At which pressure does the density of Nb2Se5 (I4/mmm) reach 3.437 g/cm³, to within 0.020 g/cm³? Calculations with SevenNet-0 in SevenNet 0.13.0 can answer that. The search is confined to 0, 1, 2, 3 and 4 GPa, as these are the only settings at which runs can be made.

At 2 GPa, the starting point, the result is 3.515 g/cm³.
The result so far is too high, and physics points the way: pressure raises the density. Moving accordingly to 1 GPa gives 3.441 g/cm³.
This lands close enough to the target of 3.437 g/cm³, and the search stops there.